**Looking among crystals that contain nitrogen for a given shear modulus**

To find a crystal with a shear modulus of 130.47 GPa, within 3.00 GPa, among 9 crystals that contain nitrogen, we calculate the shear modulus of the candidates one by one, with PET-MAD-S 1.6 in UPET.

The following table lists the formation energy for each candidate, taken from earlier calculations.

| candidate | formation energy (eV/atom) |
|---|---|
| Zr3Nb3C2N4 (P4mm) | -1.40 |
| Y2ScInN4 (C2/m) | -1.53 |
| YSc2AlN4 (I4/mmm) | -1.81 |
| Y3MgN (Pm-3m) | -0.86 |
| Ca3Zr3In2N2 (P-4m2) | -0.88 |
| Zr3HfN4 (P4/mmm) | -1.96 |
| Mg3GaN (Pm-3m) | -0.49 |
| Ge3N4 (I-43d) | -0.13 |
| TiSi5N8 (I-4) | -1.22 |

Among crystals that contain nitrogen, a higher formation energy has mostly gone with a lower shear modulus in earlier results. We use this to decide which candidate to try.

We start with Ca3Zr3In2N2, which gives 58.64 GPa.

The result falls short of the target. Next comes Zr3HfN4, with a lower formation energy of -1.96 eV/atom, and it gives 132.14 GPa.

This is the crystal we were looking for, and the search ends here.